Task: find the biaxial strain in the (010) plane that gives CuAsS (Pnma) a volume per atom of 18.638 Å³, within 0.020 Å³. The answer comes from LDA calculations done in CP2K 2026.2. Runs can only be done at -1, -0.5, 0, +0.5 and +1 %.

The first run, at 0 %, gives 18.524 Å³. The current result is too low, and stretching a crystal usually gives it more volume. The search therefore continues with +0.5 %, which gives 18.625 Å³. That lies within the tolerance around the target of 18.638 Å³. The search stops here.